# Locating a target minimum direct gap for ZnSnP2 (I-42d) by scanning the biaxial strain in the (100) plane

The target is a minimum direct gap of 0.618 eV (within 0.010 eV) for ZnSnP2 (I-42d). Calculations with PBEsol in VASP locate the required biaxial strain in the (100) plane. Runs are available at 0, +0.8, +1.6 and +2.4 % and at no intermediate values.

Initially, at 0 %, the value is 0.811 eV. Starting from the outermost setting produced a result that was too high. This leaves one side of the range, and +1.6 % is tried next, giving 0.623 eV. The result agrees with the target of 0.618 eV within the tolerance, and the search is complete.